The question is which of 11 crystals that contain strontium has a maximum zone-centre phonon frequency without LO shift of 308 cm⁻¹, within 20 cm⁻¹. I calculated candidates one at a time using SevenNet-l3i5 in SevenNet 0.13.0.

The table below lists the mean atomic mass of each candidate, which was already known.

| candidate | mean atomic mass (u) |
|---|---|
| Sr2YNbO6 (P4/mmm) | 45.30 |
| SrCd (CsCl type) | 100.02 |
| Sr2Zr2Se5S (Amm2) | 78.46 |
| BaSrZrTiO6 (I-4) | 46.00 |
| SrHg2Si2 (Imm2) | 108.99 |
| BaSrTiSnO6 (I-4) | 48.75 |
| SrCd2F6 (P-3m1) | 47.38 |
| SrHf2PbO6 (P-6m2) | 74.78 |
| BaSrTiO4 (I4mm) | 48.12 |
| K2Sr8Si3S5 (Fmm2) | 56.87 |
| SrCaFe2O6 (P4/mmm) | 33.54 |

The choice follows a trend seen earlier among crystals that contain strontium, where a higher mean atomic mass mostly goes with a lower maximum zone-centre phonon frequency without LO shift.

The first candidate is K2Sr8Si3S5, and its maximum zone-centre phonon frequency without LO shift comes out as 396 cm⁻¹. That is too high, so next is a crystal with a higher mean atomic mass: SrHf2PbO6, with 74.78 u. It gives 679 cm⁻¹. SrHf2PbO6 broke the rule of thumb, moving away from the target, so mean atomic mass is only a rough guide. The search continued. To bring the value down I chose SrHg2Si2, with a higher mean atomic mass (108.99 u). It gives 305 cm⁻¹. This crystal fits the target within the tolerance, and I stopped the search after three runs.